Finding the biaxial strain in the (001) plane at which MgSiGeSnN4 (Cm) reaches a given density

Consider MgSiGeSnN4 (Cm). Calculations with PET-OMAD-S in UPET 0.3.1 are used to find the biaxial strain in the (001) plane at which its density equals 5.009 g/cm³, to within 0.010 g/cm³. The setting cannot be varied freely here, because results can be obtained at -1, 0, +1 and +2 % and at no other values.

Starting at 0 %, we find 4.942 g/cm³.

So far the value is too low. Since stretching a crystal usually lowers its density, the next setting should lie on the side that corrects this, and we therefore try -1 %, which gives 5.010 g/cm³.

The result is within the tolerance of the target, so we stop here, having made two runs.

Interpolation between the calculated points puts the setting for exactly 5.009 g/cm³ at roughly -0.99 %.